The question is which share of Te replaced by Se gives Ag2As2Te3S3 (Cm) a volume per atom of 27.84 Å³, within 0.10 Å³. It was answered by calculations with PET-OMat-S in UPET 0.3.1. Bear in mind that we can only look at 0, 33.3, 66.7 and 100 %, since those are the settings for which runs can be done here.

A first calculation at 0 % yields 30.35 Å³. The first run sat at one end of the available settings and its value came out too high. That leaves only the settings on one side, so the next run uses 33.3 %, which gives 28.24 Å³. The direction was right, but the step fell short. The next run, at 66.7 %, gives 27.91 Å³. The search is finished: the result lies within the tolerance, reached in three runs.